## Finding the strain along [100] under uniaxial stress that gives NaYC2O6 (C2) a target minimum direct gap

I look for the strain along [100] under uniaxial stress at which the minimum direct gap of NaYC2O6 (C2) comes to 4.545 eV, within 0.004 eV, using PBE in SIESTA. Runs were possible only at -1.6, -0.8, 0, +0.8 and +1.6 %, so the answer is limited to these settings.

The first run, at 0 %, gives 4.584 eV. This is above the target, and one run does not show which way to move. A second run at −0.8 % gives 4.604 eV. Drawing a straight line through the last two results, I expect the target at about +1.56 %. At +1.6 %, the nearest setting, I get 4.545 eV. It meets the target of 4.545 eV within the tolerance, so I made no further runs.